## Tuning the biaxial strain in the (10-10) plane to reach a chosen volume per atom in WB2 (P6_3/mmc)

Which biaxial strain in the (10-10) plane brings the volume per atom of WB2 (P6_3/mmc) to 8.843 Å³? We accept anything within 0.020 Å³. To find out, we run r2SCAN in VASP 6.6.1. There are runs at -2.4, -1.6, -0.8 and 0 %. Those are the only settings we can use.

The search begins at 0 %, which gives 9.155 Å³.

The value came out too high. What we know is that stretching a crystal usually gives it more volume. So -0.8 % is the sensible next step. It gives 9.047 Å³.

The last two runs define a straight line. That line reaches the target around -2.31 %. So we go to -2.4 %, which gives 8.839 Å³.

That result falls inside the tolerance. The search ends here, with three runs in total.